To find which of 8 crystals of space group Pmc2_1 reaches a minimum direct gap of 4.7 eV within 0.1 eV, candidates are calculated in turn with PBE+D3(BJ) in GPAW 26.7.0. The table below gives the volume per atom of each candidate, taken from earlier calculations.

| candidate | volume per atom (Å³) |
|---|---|
| Mo2SeS3 | 17.9 |
| LiHS | 14.9 |
| W2TeS3 | 19.2 |
| LiHO | 7.7 |
| WMoTeSe3 | 20.9 |
| W2SeS3 | 18.0 |
| SeO2 | 14.7 |
| Sn2SeS3 | 23.3 |

The search is guided by a trend seen in earlier results for crystals of space group Pmc2_1, where a larger volume per atom mostly comes with a smaller minimum direct gap. The first candidate is LiHS, and its minimum direct gap comes out as 3.4 eV. To raise the value toward the target, we move to a smaller volume per atom with LiHO, whose volume per atom is 7.7 Å³. Its result is 4.7 eV. This is the crystal the search was looking for, so no further candidates need to be checked.